Our task is to find, among 12 crystals of space group Pm, a crystal with a minimum optical phonon frequency of 83 cm⁻¹, within 5 cm⁻¹. Each candidate gets its own PET-OMat-S calculation in UPET 0.3.1. The table below collects the bulk modulus of each candidate, as earlier calculations give it.

\begin{tabular}{lr}
\hline
candidate & bulk modulus (GPa) \\
\hline
CdCu3O4 & 96 \\
ZrNiPt2Si4 & 142 \\
ZrTi3Si4 & 142 \\
Ga4Sb2AsP & 53 \\
NiCu5Sn2 & 116 \\
Mg2Hg3Pt3 & 45 \\
Pd3IrSi4 & 159 \\
Fe2CoPdB4 & 249 \\
Ti3PtSi4 & 139 \\
Ir4SiGe3 & 182 \\
Al4NiPtIr2 & 180 \\
AlGa3In2N6 & 148 \\
\hline
\end{tabular}

For crystals of space group Pm, earlier results tell us something useful: when the bulk modulus is higher, the minimum optical phonon frequency is mostly higher too. So we let the bulk modulus steer the search.

We start with Fe2CoPdB4, and its minimum optical phonon frequency comes out at 146 cm⁻¹. That lands too high. We choose Pd3IrSi4, which has a lower bulk modulus of 159 GPa, and get 80 cm⁻¹. That is the one we want, so we stop the search after two runs.